Calculations at the PBE level in VASP are used here to find, one by one, which of 14 crystals that contain nickel has a maximum zone-centre phonon frequency without LO shift of 222.1 cm⁻¹, within 4.0 cm⁻¹.

From earlier calculations, mean nearest-neighbour distance is already known for each candidate:

```
candidate	structure	mean nearest-neighbour distance (Å)
NiSiGe	half-Heusler	2.43
NiAg	WC type	2.73
NiPtRu2	P3m1	2.59
LaNiIrAs2	P4/nmm	2.62
TiAlNiCu	P4mm	2.54
NiPdSi4	P4/mmm	2.40
NiPtSiGe	P4mm	2.46
Fe2Ni	antifluorite	2.38
NiSi3P4	I-42m	2.21
RbNi2As2	I4/mmm	2.60
MnCoNiSi	F-43m	2.45
MgInNi2	Heusler	2.68
NiIr11	P-6m2	2.70
ZnNiCu2	P4/mmm	2.55
```

Guiding the choice is a rule from earlier results for crystals that contain nickel: as mean nearest-neighbour distance rises, maximum zone-centre phonon frequency without LO shift mostly falls.

Starting with NiSi3P4, the calculation gives 487.9 cm⁻¹.

Since the result is too high, NiAg is chosen next for its larger mean nearest-neighbour distance of 2.73 Å, and it gives 221.6 cm⁻¹.

The search is complete after two runs, since this crystal meets the target.